## Screening crystals that contain lithium by maximum zone-centre phonon frequency without LO shift

The task is to find, among 12 crystals that contain lithium, one with a maximum zone-centre phonon frequency without LO shift of 911.7 cm⁻¹ ± 10.0 cm⁻¹. Candidates are calculated one by one with PBEsol in SIESTA. For each candidate, the mean nearest-neighbour distance is already known from earlier calculations. The values follow.

```
candidate,structure,mean nearest-neighbour distance (Å)
LiInS2,I-42d,2.44
LiInS2,R-3m,2.64
LiTaO3,R3c,1.94
Li3P,P6_3/mmc,2.48
LiGa2Ag,Heusler,2.74
Li3La,Cu3Au type,3.34
CaLi4CdSi2,R-3m,2.69
Li4InAg3S4,P-43m,2.58
LiGaTe2,R-3m,2.86
Li3PS4,I-42m,2.21
LiAlSn,half-Heusler,2.78
LiGa2Ni,Heusler,2.53
```

In crystals that contain lithium, mean nearest-neighbour distance and maximum zone-centre phonon frequency without LO shift mostly move in opposite directions, according to earlier results. So a larger mean nearest-neighbour distance points to a lower maximum zone-centre phonon frequency without LO shift. This guides the choice.

First comes LiInS2 (I-42d), with a maximum zone-centre phonon frequency without LO shift of 400.4 cm⁻¹. That is too low. The next candidate has a smaller mean nearest-neighbour distance. It is LiTaO3, at 1.94 Å, and it gives 906.1 cm⁻¹. With 906.1 cm⁻¹, LiTaO3 meets the target of 911.7 cm⁻¹.